Which of these 13 crystals that contain niobium has a shear modulus of 27.69 GPa, within 5.00 GPa? To find out, I calculate the shear modulus for one candidate at a time with PET-OMat-S in UPET 0.3.1. From earlier calculations, the formation energy of each candidate is already known. Here they are:

| candidate | structure | formation energy (eV/atom) |
|---|---|---|
| NbV2Zn | Ama2 | 0.056 |
| LaNbCoAu | Amm2 | −0.046 |
| TaNb2C3 | P-3m1 | −0.565 |
| Ta6NbC7 | Immm | −0.625 |
| TaNb2WP4 | Amm2 | −0.824 |
| NbCr4N5 | Immm | −0.536 |
| TaNbSi2 | Immm | −0.262 |
| ZrTiNbN3 | I4mm | −1.485 |
| ZrNb2CN2 | I4/mmm | −0.998 |
| NbWMo2 | Imm2 | −0.072 |
| TiNbSi3Ge | C222 | −0.494 |
| TaNbAsP | Pmm2 | −0.767 |
| Nb2AlCoS2 | Pm | −0.606 |

What helps here is that, for crystals that contain niobium, earlier results show a higher formation energy mostly going with a lower shear modulus. I picked candidates on that basis. The first candidate was TiNbSi3Ge, with a shear modulus of 108.87 GPa. The result lies above the target. The next candidate was LaNbCoAu, with a higher formation energy of −0.046 eV/atom, and it gave 24.42 GPa. Since that is close enough to 27.69 GPa, this crystal is the one the search was meant to find, and the search ends after two runs.